## Which biaxial strain in the (001) plane gives Cd3SeS2 (P2/m) the wanted mean nearest-neighbour distance

I looked for the biaxial strain in the (001) plane at which the mean nearest-neighbour distance of Cd3SeS2 (P2/m) comes to 2.703 Å, within 0.001 Å, using PBEsol in Quantum ESPRESSO 7.5. Settings other than -2.4, -1.6, -0.8 and 0 % cannot be run.

Starting at -2.4 % gives 2.696 Å. The value so far is too low. Since stretching a crystal usually moves its atoms apart, the next run was -1.6 %, which gave 2.703 Å. That meets the target: at -1.6 % the value is 2.703 Å, after two runs.